For W3MoSi8 (Cmmm) we are looking for the biaxial strain in the (100) plane that gives a density of 9.16 g/cm³, with a tolerance of 0.01 g/cm³. The calculations use PET-MAD-S 1.6 in UPET 0.3.1. Keep in mind that runs are possible only at -0.5, 0, +0.5 and +1 %, and at no other setting.

At 0 %, our first calculation comes out at 9.07 g/cm³. The result is too low. It helps to recall that stretching a crystal usually lowers its density. Following that, we try -0.5 %, which gives 9.15 g/cm³. That falls within the tolerance, so we are done.